Tuning the distance to the site's neighbours of Si2N2O (Cmc2_1) by share of Si replaced by Ru

At which share of Si replaced by Ru does the distance to the site's neighbours of Si2N2O (Cmc2_1) come to 1.914 Å, within 0.002 Å? Calculations with r2SCAN, run in the unnamed plane-wave code, are used to settle this. Runs are possible only at the following settings: 0, 6.25, 12.5 and 25 %.

The first run, at 6.25 %, gives 1.907 Å.
Because the result is too low and one run cannot tell which way to go, 12.5 % is tried as a second setting, giving 1.913 Å.
This result lies within the tolerance around the target of 1.914 Å, so the search stops here after two runs.